For GeSn3C2 (I-4m2), the strain along [110] under uniaxial stress is to be found at which the mean nearest-neighbour distance equals 2.2951 Å within 0.0006 Å. Runs are made with PBEsol in VASP. No settings other than -2, -1, 0, +1 and +2 % are available for runs.

A first calculation is made at -2 %, with the result 2.2841 Å.

So far the value is too low. It is known that stretching a crystal usually moves its atoms apart, and the search is therefore moved to -1 %, where 2.2864 Å results.

From a straight line through the two latest points, the target is expected at about +2.8 %. A run at +2 %, the nearest possible setting, gives 2.2951 Å.

The result agrees with the target, 2.2951 Å, to within the tolerance. The search is therefore stopped.